## Screening crystals that contain aluminium for a wanted band gap

Which of these 10 crystals that contain aluminium has a band gap of 0.748 eV, give or take 0.060 eV? We go through them one by one, computing the band gap with PBE in SIESTA. The crystal structures were relaxed beforehand with PBEsol, and these calculations start from those structures.

We already know the mean atomic mass of all the candidates:

| candidate | structure | mean atomic mass (u) |
|---|---|---|
| Y3AlIn2N6 | P31m | 51 |
| Ta2AlC3 | Cmcm | 71 |
| Al12NiAgRh2 | I4/mmm | 44 |
| LaAl2SbO6 | R32 | 41 |
| AlSn3N | Pm-3m | 79 |
| Hf4Al2CO | P-3m1 | 99 |
| AlAs | rock salt | 51 |
| AlGa7Sb2P6 | Pm | 59 |
| AlGa3AsP3 | R3m | 50 |
| Al5C3N | P6_3mc | 21 |

So, going by earlier results for crystals that contain aluminium, a higher mean atomic mass mostly means a smaller band gap, and that is how the candidate is chosen. Our first pick is AlAs. It comes out at 0.000 eV. The value is too low. The next choice is therefore Al5C3N, which has a lower mean atomic mass of 21 u, and its result is 0.754 eV. Al5C3N comes out at 0.754 eV, which meets the target, and the search ends after two runs.